This section records a search among 10 crystals of space group C2 that contain tellurium for one with a formation energy of -0.3843 eV/atom, with a tolerance of 0.0200 eV/atom. Candidates are calculated one after another with r2SCAN using VASP 6.6.1.

Previous calculations give the mean nearest-neighbour distance for each of the candidates. These values are set out in the table that follows.

```
candidate       mean nearest-neighbour distance (Å)
AlGaCdTe2S2                                  2.4220
Al3InAg4Te8                                  2.6838
Ga2Cu2TeS3                                   2.3378
In2Cu2Te3S                                   2.4693
Mg4Hg2Te4SeS                                 2.6665
In2Ag2Te3Se                                  2.7026
MgAlInTe2S2                                  2.4293
AlGaCu2Te2Se2                                2.4725
Ga3In5Te8                                    2.7737
Zn3Cd6HgTe8Se2                               2.6923
```

Previous work on crystals of space group C2 that contain tellurium shows that a larger mean nearest-neighbour distance usually goes with a higher formation energy. Within crystals of space group C2 that contain tellurium, this serves as a guide when choosing which candidate to calculate. Beginning with Mg4Hg2Te4SeS, the result is -0.8312 eV/atom. This is too low, so the next candidate has a larger mean nearest-neighbour distance: Ga3In5Te8, with 2.7737 Å. It gives -0.3567 eV/atom. Since the result exceeds the target, In2Ag2Te3Se is chosen next for its smaller mean nearest-neighbour distance of 2.7026 Å. Its value is -0.4097 eV/atom. Summary of the unsuccessful search: according to the rule used and the results to date, the required mean nearest-neighbour distance lies between 2.7026 Å and 2.7737 Å. No candidate left untried falls in that range. Closest value: -0.4097 eV/atom, obtained for In2Ag2Te3Se.